### Searching single layers that contain tellurium for a given ionisation energy

The question is which of 8 single layers that contain tellurium reaches an ionisation energy of 5.60 eV, give or take 0.05 eV. Each candidate gets its own optB88-vdW calculation in CP2K. Here is the band gap of each candidate, from earlier calculations:

```
candidate	band gap (eV)
Bi5SbTe9	0.9
BiSb3Te6	0.8
SbAsTe2Se	0.7
PbBi2Te4	1.1
Sb2Te3	0.7
MoTe2	1.0
BiSbTe2Se	0.8
InTe	1.4
```

Here's a helpful pattern: among single layers that contain tellurium, the band gap and the ionisation energy tend to rise together. A larger band gap mostly means a higher ionisation energy.

1. Our first calculation is for BiSb3Te6, and it gives 5.31 eV.
2. This is too low. A crystal with a larger band gap is next. This is Bi5SbTe9, with a band gap of 0.9 eV. It gives 5.52 eV.
3. Too low. Next is MoTe2, whose band gap is larger at 1.0 eV, and it gives 4.35 eV.
4. So MoTe2 took us further from the target, even though band gap said otherwise. Band gap is only a rough guide, and the search continues. Since the result is below the target, we pick InTe with its larger band gap of 1.4 eV. That gives 5.61 eV.

So this is the crystal we were looking for.